## Protocol: finding a chosen mean nearest-neighbour distance within a set of crystals of space group P3m1 that contain selenium

The mean nearest-neighbour distance is to be calculated with PBEsol in VASP 6.6.1, one crystal at a time, until one of 9 crystals of space group P3m1 that contain selenium is found with a value of 2.6919 Å, within 0.0200 Å.

The mean atomic mass of each candidate is already known and is listed below.

| candidate | mean atomic mass (u) |
|---|---|
| Hg2Pb4SeS5 | 122.4 |
| Zn5PbTe3Se3 | 96.2 |
| CaBeSeS | 40.0 |
| Mg2Cd2SeS3 | 56.1 |
| InBiSe | 134.3 |
| Cd2SnTeSe2 | 104.8 |
| MgZnTeSe | 74.1 |
| BaTiSe3 | 84.4 |
| Mg3CdSe2S2 | 50.9 |

For crystals of space group P3m1 that contain selenium, earlier results suggest that the mean atomic mass and the mean nearest-neighbour distance mostly rise together. Candidates with a higher mean atomic mass are therefore expected to have a larger mean nearest-neighbour distance. The first run is for Cd2SnTeSe2 and gives 2.8841 Å. Since the value is too high, the next crystal should have a lower mean atomic mass. The choice is MgZnTeSe, at 74.1 u, and it yields 2.5263 Å. From the last two points, a straight line suggests a mean atomic mass of about 88.3 u. Among those left, BaTiSe3 is closest at 84.4 u. Its result is 2.6939 Å. This crystal is the one that was looked for, so the search ends here.